For NbMoTe2Se2 (P-6m2), the pressure is sought at which the mean nearest-neighbour distance comes to 2.6602 Å, with a tolerance of 0.0009 Å. The runs are PBE+D3(BJ) calculations performed in VASP. The set of settings at which runs are possible is limited to 0, 1.5, 3 and 4.5 GPa.

The search begins at 3 GPa, where the value is 2.6540 Å. The current value is too low. It is known that pressure usually brings the atoms closer together. The search therefore moves to 1.5 GPa, which yields 2.6596 Å. The target, 2.6602 Å, is thus reached within the tolerance after two runs.